**Finding the biaxial strain in the (110) plane that gives MnFeNi9Pt (P4mm) a set strain normal to the plane**

The strain normal to the plane of MnFeNi9Pt (P4mm) depends on the biaxial strain in the (110) plane. We look for the setting that gives -0.6 %, within 0.1 %. Each run uses PBE in VASP 6.6.1. We can run the calculation only at -2, -1, +1 and +2 %.

We start at -1 %. The result is 0.7 %.

Physics points the way here: a crystal that is stretched in a plane usually gets thinner across it. With the value too high, we pick +1 %. The result is -0.6 %.

That is close enough to -0.6 %, and we stop here after two runs.